This search looks for the share of Si replaced by Ge that brings the lattice parameter c of Si (P6_3/mmc) to 6.597 Å. A deviation of up to 0.010 Å is accepted. All runs use PBEsol in VASP. The set of possible settings was limited to 0, 12.5, 50, 87.5 and 100 %.

The first run, at 12.5 %, gives 6.355 Å. This undershoots the target. To learn which way to move, we try 0 %. The result is 6.327 Å. Reversing direction, we run at 50 %. It returns 6.443 Å. The result moved toward the target but fell short. We continue to 87.5 %. This gives 6.552 Å. The last step went the right way but not far enough. The next run is at 100 %, further on. It gives 6.590 Å. This is close enough to the target value of 6.597 Å. The search therefore ends.